**Candidates among crystals of space group C2/m that contain oxygen for a required electronic permittivity**

Calculations with PBE in VASP were performed for one candidate at a time, in order to identify among 9 crystals of space group C2/m that contain oxygen one whose electronic permittivity is 3.810, within 0.050. The candidates are listed below together with their minimum direct gap, as determined in earlier calculations.

\begin{tabular}{lr}
\hline
candidate & minimum direct gap (eV) \\
\hline
Zr3GeO8 & 2.2 \\
SiGe3O8 & 1.9 \\
NaTi2BiO6 & 2.9 \\
Li2CO3 & 4.7 \\
ScAlCu2O4 & 2.0 \\
ZrSi3O8 & 3.0 \\
HfSi3O8 & 3.4 \\
Si3CO8 & 3.2 \\
TiSi3O8 & 1.7 \\
\hline
\end{tabular}

For crystals of space group C2/m that contain oxygen, earlier results indicate that the electronic permittivity is mostly lower where the minimum direct gap is larger. This was taken into account when the candidates were chosen.

The first candidate is Zr3GeO8, whose electronic permittivity was calculated as 5.073. Too high a result led to the choice of a crystal with a larger minimum direct gap, namely HfSi3O8 (3.4 eV), which yielded 3.971. This result is too high, so a candidate with a larger minimum direct gap was taken next: Li2CO3, with a minimum direct gap of 4.7 eV. It gave 2.581. A minimum direct gap between 3.4 eV and 4.7 eV was indicated for the wanted crystal by the results obtained so far and by the rule that guided the search. No remaining candidate has a minimum direct gap within that range, and the search was concluded with no crystal found after three runs. The closest value among the crystals examined was 3.971, for HfSi3O8.